The task is to find, among 10 films that contain sulfur, a crystal whose electron affinity is 3.93 eV, to within 0.10 eV. Each candidate is calculated in turn with PBE in GPAW 26.7.0 with local orbitals. These calculations start from structures that had been relaxed with PBEsol, not with the method used for the values themselves.

Earlier calculations already give the band gap of each candidate, as listed in the table below.

| candidate | crystal structure | film | band gap (eV) |
|---|---|---|---|
| NaBiS2(11-20) | – | 8 Å, Bi at the surface | 1.81 |
| CuInS2(110) | I-42d | 3.9 Å | 1.48 |
| Na2Zn2S3(010) | P2_1/c | 7.1 Å | 2.44 |
| NaBiSeS(11-20) | R3m | 8.2 Å | 1.67 |
| TiS2(110) | I-42d | 5.7 Å | 0.98 |
| Na2BiSbS4(11-20) | – | 8 Å, Sb at the surface | 1.72 |
| Na2YBiS4(11-20) | – | 8 Å, Y at the surface | 2.72 |
| GaCuSeS(010) | Cc | 3.8 Å | 2.15 |
| ZrTiS4(010) | P2_1/m | 5.5 Å | 0.52 |
| ZnBeS2(11-20) | R3m | 9.0 Å | 2.99 |

In earlier results for films that contain sulfur, the band gap and the electron affinity have mostly moved in opposite directions, so that a larger band gap usually means a smaller electron affinity. We follow this pattern when choosing the next candidate.

1. Our first choice is NaBiSeS(11-20), and its electron affinity turns out to be 3.15 eV.
2. Below the target: a smaller band gap is needed, and TiS2(110), at 0.98 eV, gives 5.37 eV.
3. A linear estimate from the two most recent results suggests a band gap of roughly 1.43 eV. The closest candidate left is CuInS2(110), at 1.48 eV, which yields 3.69 eV.

After three runs, it is worth taking stock. The rule behind the search, together with the values computed so far, places the wanted band gap between 0.98 eV and 1.48 eV. None of the candidates left to try has a value in that interval, so the search stops at this point. Of the crystals computed, CuInS2(110) came closest, at 3.69 eV.